**Search over biaxial strain in its plane for a chosen mean nearest-neighbour distance of TlI (single layer)**

Question: at which biaxial strain in its plane does the mean nearest-neighbour distance of TlI (single layer) reach 3.219 Å, within 0.002 Å? Answered with LDA calculations in SIESTA 5.4.2. The available settings are 0, +1.5, +3 and +6 %, and no runs can be made at other values.

Initial setting +3 % gives 3.194 Å.

This is too low, but one point gives no direction. Trying +1.5 %, which gives 3.206 Å.

Drawing a straight line through the last two results gives about −0.1 %. 0 % is the nearest setting and yields 3.219 Å.

This meets the target within the tolerance, and no further runs are needed.